The question addressed here was at which pressure the volume per atom of TiAu (CsCl type) would equal 16.998 Å³ to within 0.040 Å³. It was answered with r2SCAN calculations in VASP 6.6.1. The grid of settings comprised 0, 2.5, 5 and 7.5 GPa only.

The first run, at 0 GPa, gave 17.302 Å³. The result was too high. It is known that pressure lowers the volume per atom. The search therefore moved to 5 GPa, and this run gave 16.765 Å³.

The straight line through the previous two runs crossed the target at about 2.8 GPa. At 2.5 GPa, the setting nearest to this, the value was 17.020 Å³. The result met the target of 16.998 Å³ within the tolerance, so no further runs were made.